The task is to find the share of S replaced by Te at which AgCSN (R3m) has a mean nearest-neighbour distance of 1.6598 Å, to within 0.0060 Å. The calculations use PET-MAD-S 1.6 in UPET 0.3.1. Only the following settings are available for runs: 0, 33.3, 66.7 and 100 %.

A first calculation at 0 % yields 1.5500 Å. An initial calculation at the limit of the range gave a value below the target. Only settings in one direction are therefore left, and 33.3 % follows with 1.5862 Å. Still short of the target, we go on in the same direction to 100 %, which yields 1.6605 Å. That is within the tolerance, and the search is complete. Interpolated between the runs, the value would equal 1.6598 Å at roughly 99.4 %.